Which pressure gives W3MoS8 (P-6m2) a minimum direct gap of 1.51 eV, within 0.01 eV? We find out by calculation with PBE+D3(BJ) in GPAW 26.7.0. Only the settings 0, 1.5, 3 and 6 GPa are open to us.

First run: at 3 GPa, the result is 1.55 eV.

The value lies above the target. One point does not fix the direction. So we try 0 GPa next, which gives 1.48 eV.

By a linear estimate, the target lies at about 1.3 GPa. The nearest setting available is 1.5 GPa, which yields 1.51 eV.

The result is close enough to 1.51 eV. The search is complete after three runs.